# Matching a wanted formation energy within crystals that contain germanium

The aim is to find, among 14 crystals that contain germanium, a crystal with a formation energy of -1.8479 eV/atom, accepted within 0.0900 eV/atom. Each candidate is calculated separately with MS2, using VASP 6.6.1. Earlier calculations provide the volume per atom for every candidate, as shown in the following table.

| candidate | structure | volume per atom (Å³) |
|---|---|---|
| Cs2PtGe2 | P-3m1 | 45.044 |
| SiGeO4 | Cmmm | 8.645 |
| Pt2SiGe | P4mm | 14.946 |
| SiGe2SnO8 | C2/m | 9.663 |
| GeSnO4 | I-4m2 | 12.166 |
| GeTe | rock salt | 25.646 |
| Si3Ge5 | P3m1 | 21.771 |
| SrPd2Ge2 | I4/mmm | 19.690 |
| NbWSiGe | Pmm2 | 15.749 |
| PdPtGe | P-62m | 15.023 |
| HfGeO4 | I4_1/amd | 11.445 |
| GeSnO4 | Cmmm | 10.819 |
| ThRu2Ge2 | I4/mmm | 17.890 |
| Si5GeSnC5 | R3 | 12.570 |

The choice of candidates is guided by earlier results for crystals that contain germanium: there, a larger volume per atom mostly comes with a higher formation energy.

Starting with Pt2SiGe, the calculated formation energy is -0.4548 eV/atom.

The result is above the target. The search therefore moves to a crystal with a smaller volume per atom, SiGeO4 (8.645 Å³), which gives -2.2834 eV/atom.

From the last two points, a straight line predicts a volume per atom of roughly 10.146 Å³. The nearest remaining crystal is SiGe2SnO8, with 9.663 Å³. It yields -2.0416 eV/atom.

To bring the value up, the next candidate should have a larger volume per atom. The choice is GeSnO4 (Cmmm), at 10.819 Å³, which gives -1.8300 eV/atom.

This crystal is the one that was looked for, so the search ends here.